# Using the biaxial strain in the (001) plane to reach a given density for FeRu2Sn (Heusler)

For FeRu2Sn (Heusler), which biaxial strain in the (001) plane gives a density of 10.636 g/cm³, to within 0.009 g/cm³? Calculations with SevenNet-l3i5, run in SevenNet, will tell us. Calculations are possible at -2.4, -1.2, 0, +1.2 and +2.4 %, but not at any setting in between.

A first run at 0 % yields 10.597 g/cm³. At this stage the value is too low. We know that stretching a crystal usually lowers its density, so we move to -1.2 % and obtain 10.635 g/cm³. As this falls within the tolerance, we stop the search, having made two runs in total.